Aim: find the shear strain between [100] and [001] at which Cd4HgS5 (I-4m2) has a mean nearest-neighbour distance of 2.5203 Å, within 0.0010 Å, using Stillinger-Weber in LAMMPS. The only available settings are 0, +1.5, +3 and +4.5 %.

First run at +3 %: 2.5130 Å. Too low. One run gives no direction, so the second is at +1.5 %, giving 2.5206 Å. The target, 2.5203 Å, is reached within tolerance, so the search ends here after two runs.